Adjustment of biaxial strain in the (10-10) plane to set the in-plane stress of SiC (P3m1)

The biaxial strain in the (10-10) plane is sought at which SiC (P3m1) has an in-plane stress of -5.60 GPa, with a tolerance of 2.00 GPa. Calculations with Tersoff in LAMMPS decide the question. Only the settings -2, -1, +1 and +2 % can be computed.

The search begins at -2 %, where the value obtained is -24.06 GPa.

The setting +1 % is chosen next, since the value so far is too low and more stretching needs more tensile stress. The calculation at +1 % gives 5.57 GPa.

From the last two runs a linear estimate gives about -0.1 %, so the next run is at -1 %, the nearest setting to it. It returns -5.96 GPa.

The deviation from -5.60 GPa is within the tolerance. The search is complete after three runs.